For Sr2HfTiO6 (I4/m), we searched for the shear strain between [001] and [110] at which the band gap equals 4.866 eV to within 0.005 eV, using G0W0@HSE06 as implemented in VASP. Before these calculations, the structures were relaxed with a different method, HSE06. Only the settings 0, +1.5, +3 and +4.5 % are accessible in these calculations.

At 0 %, the first calculation yields 4.899 eV. Because the first run was made at an extreme setting and its value came out too high, the search can move in one direction only. With +3 %, the result is 4.867 eV. The result falls within the tolerance, which completes the search after two runs.